### A search over the pressure for a target minimum optical phonon frequency of LuAuSn (half-Heusler)

The aim is to find the pressure at which the minimum optical phonon frequency of LuAuSn (half-Heusler) equals 126.9 cm⁻¹ to within 0.4 cm⁻¹. I use PBE calculations carried out with GPAW. The settings available to me were 0, 1, 2 and 3 GPa, and I have no results in between.

The initial run at 0 GPa gives a value of 124.2 cm⁻¹. I began at an extreme of the setting range and obtained a value below the target. That left settings on one side only, and I continued with 1 GPa, which yielded 127.2 cm⁻¹. This is close enough to 126.9 cm⁻¹ to meet the tolerance, and I stopped there. An interpolation between the runs places exactly 126.9 cm⁻¹ near 0.90 GPa.